### Searching among crystals of space group C2/m that contain sulfur for a given density

Among 13 crystals of space group C2/m that contain sulfur, one with a density of 4.757 g/cm³, within 0.090 g/cm³, is sought. Candidates are calculated one at a time with PBE in VASP. Known values of mean atomic mass for the candidates:

```
candidate   mean atomic mass (u)
HgS2                       88.24
TiAsS3                     43.79
Ga2SeS3                    52.43
WS3                        70.00
MgS                        28.18
Ti2TeS                     63.85
CdS2                       58.84
Be3Te2S                    52.38
SrIn2Te2S2                 90.94
Ga2S                       57.17
Y2GeS4                     54.10
Y4S3N2                     53.31
Mg3ZnS4                    33.32
```

Among crystals of space group C2/m that contain sulfur, a higher mean atomic mass mostly goes with a higher density, according to earlier results. The search uses this.

The first candidate is MgS, with a density of 1.952 g/cm³. That is too low, so a crystal with a higher mean atomic mass comes next: WS3, with 70.00 u. It gives 6.658 g/cm³. A linear estimate from the last two results points to a mean atomic mass of about 53.11 u. The nearest remaining candidate is Y4S3N2, at 53.31 u, which gives 4.148 g/cm³. Linear estimate from the last two results: a mean atomic mass of about 57.36 u. Next is Ga2S, nearest at 57.17 u, giving 4.695 g/cm³. The search therefore ends here with the crystal sought.